The aim was to find the share of Co replaced by Ni at which the lattice parameter a of CoSi2 (fluorite) reached 5.3338 Å within 0.0040 Å. This was determined from PBEsol calculations in VASP 6.6.1. The grid of settings comprised 0, 25, 50, 75 and 100 % only.

Starting at 75 %, we obtained 5.3559 Å. Since the value was above the target and one run gave no indication of direction, a second calculation was performed at 50 %, yielding 5.3338 Å. The run at 50 % gave 5.3338 Å, which met the target of 5.3338 Å.